Among 12 crystals of space group P-6m2, we look for one with a mean nearest-neighbour distance of 2.457 Å within 0.030 Å, calculating the mean nearest-neighbour distance with MACE-MPA-0 in MACE for one candidate at a time.

The mean atomic mass of each candidate is already known and appears in the following table.

| candidate | mean atomic mass (u) |
|---|---|
| Co3Ir | 92.25 |
| GaIn2BTe6 | 107.58 |
| NbCuAg2O4 | 54.52 |
| TaAlW | 130.59 |
| Ti12TlSnPb2 | 81.99 |
| TiRu6Mo | 93.78 |
| Mo2AsP | 74.45 |
| Pd2BiSb | 135.90 |
| CoBC | 27.25 |
| Nb2VCN2 | 46.13 |
| Al6NiCu | 35.52 |
| GaInN2 | 53.14 |

Earlier results for crystals of space group P-6m2 show that those with a higher mean atomic mass mostly have a larger mean nearest-neighbour distance. This guides the choice of candidates.

The first candidate is Co3Ir, and its mean nearest-neighbour distance comes out as 2.490 Å. This is too high, so we turn to a crystal with a lower mean atomic mass: Mo2AsP, with 74.45 u, which gives 2.461 Å. The result matches the target within the tolerance, which identifies this crystal as the one sought.